### Crystals of space group I-43d screened for a target maximum zone-centre phonon frequency without LO shift

The question is this. Which of 8 crystals of space group I-43d has a maximum zone-centre phonon frequency without LO shift of 334 cm⁻¹, within 9 cm⁻¹? The maximum zone-centre phonon frequency without LO shift is calculated for one candidate at a time, with PET-OMat-S in UPET. For each candidate, the mean nearest-neighbour distance has already been calculated. We collect these values here.

```json
[
  {"candidate": "Si3Sb4", "mean nearest-neighbour distance (Å)": 2.645},
  {"candidate": "Sr4As3", "mean nearest-neighbour distance (Å)": 3.146},
  {"candidate": "Hf3As4", "mean nearest-neighbour distance (Å)": 2.762},
  {"candidate": "Sr4Pb3", "mean nearest-neighbour distance (Å)": 3.448},
  {"candidate": "Sn3N4", "mean nearest-neighbour distance (Å)": 2.076},
  {"candidate": "Hf3P4", "mean nearest-neighbour distance (Å)": 2.664},
  {"candidate": "Sr4Sn3", "mean nearest-neighbour distance (Å)": 3.405},
  {"candidate": "Sr4P3", "mean nearest-neighbour distance (Å)": 3.065}
]
```

Earlier results suggest a rule that holds for crystals of space group I-43d. Where the mean nearest-neighbour distance is larger, the maximum zone-centre phonon frequency without LO shift is mostly lower. We follow this rule in choosing candidates.

We begin with Sr4As3. The result is 144 cm⁻¹.

This is too low. The next candidate should have a smaller mean nearest-neighbour distance. We take Hf3P4, with a mean nearest-neighbour distance of 2.664 Å. It gives 320 cm⁻¹.

Drawing a straight line through the last two points, we expect the target at a mean nearest-neighbour distance of roughly 2.626 Å. We take Si3Sb4 (2.645 Å), the nearest remaining. The result is 332 cm⁻¹.

This is the crystal we were looking for.